### Finding the strain along [001] under uniaxial stress at which ZnNiCu2 (P4/mmm) reaches a target uniaxial stress

The uniaxial stress of ZnNiCu2 (P4/mmm) is to be brought to −3.144 GPa, within 0.300 GPa. The required strain along [001] under uniaxial stress is found by runs with PBE, done in the unnamed code. Runs are possible only at -3, -1.5, +1.5 and +3 %.

First, −1.5 % is tried. It gives −1.620 GPa. The present value is too high. The side to search is set by a known relation: more stretching needs more tensile stress. Accordingly −3 % is used. It yields −3.031 GPa. The result is close enough to −3.144 GPa, and the search is complete.